Zr2SiGeO8 (R3m): lattice parameter a as controlled by pressure

Using rigid-ion Morse in LAMMPS, the pressure was adjusted from run to run to bring the lattice parameter a of Zr2SiGeO8 (R3m) to 5.938 Å, within 0.005 Å. The available settings are limited to 0, 1.5, 3 and 6 GPa.

Run 1 is at 0 GPa and gives 5.994 Å. It is known that pressure usually shortens the lattice parameters. As the value at this point was too high, 1.5 GPa was chosen next and returned 5.965 Å.

The last two runs, joined by a straight line, point to about 2.9 GPa. Taking the nearest available setting, 3 GPa, gives 5.939 Å. This meets the target within the tolerance, and the search finished after three runs.